The aim here is to find the pressure at which AlB7N8 (Cm) attains a minimum direct gap of 2.482 eV, to within 0.009 eV. The answer comes from calculations with r2SCAN+D3(BJ), run in GPAW 26.7.0. Calculations are available only at the following settings: 0, 1, 2 and 4 GPa.

The search begins at 0 GPa, where the result is 2.665 eV. With the extreme setting of the first run giving too high a result, every remaining candidate lay on a single side of it. Of these, 2 GPa was tried next, and the calculation returned 2.529 eV. The last step went the right way but not far enough, so the next run is at 4 GPa, further on. It gives 2.479 eV. The result falls within the tolerance, which concludes the search.